### Which of the crystals that contain molybdenum has the wanted band gap

Which of 12 crystals that contain molybdenum has a band gap of 1.500 eV, within 0.100 eV? The band gap is calculated for one candidate at a time with HSE06@PBE in GPAW. The structures were relaxed with PBEsol before these calculations.

For all candidates the mean atomic mass is known in advance.

```
candidate,mean atomic mass (u)
W3MoO12 (P4/mmm),52.47
WMoO6 (Pmma),46.97
MoBi2O6 (Cmce),67.77
AuMo2SbO8 (P2),53.22
CaMoPb2O6 (Fm-3m),64.64
Sr2CaMoO6 (Fm-3m),40.73
Na2HfMoO6 (R3),41.64
WMoO6 (P4/nmm),46.97
Rb2LiMoF6 (Fm-3m),38.78
CaZrMoO6 (P312),35.92
MoTe2O9 (P-3m1),41.26
Ag6MoGeS8 (Pm),67.02
```

For crystals that contain molybdenum, earlier results link mean atomic mass and band gap. A higher mean atomic mass usually comes with a smaller band gap. The next candidate is chosen on this basis.

The search starts with CaMoPb2O6, whose band gap is 3.502 eV. Since this exceeds the target, the search moves to a higher mean atomic mass. MoBi2O6 has 67.77 u and gives 1.022 eV. A straight line through the last two results puts the target at a mean atomic mass of about 67.17 u. Of the candidates left, Ag6MoGeS8 is closest, at 67.02 u. It gives 1.466 eV. This crystal matches the target. The search ends after three runs.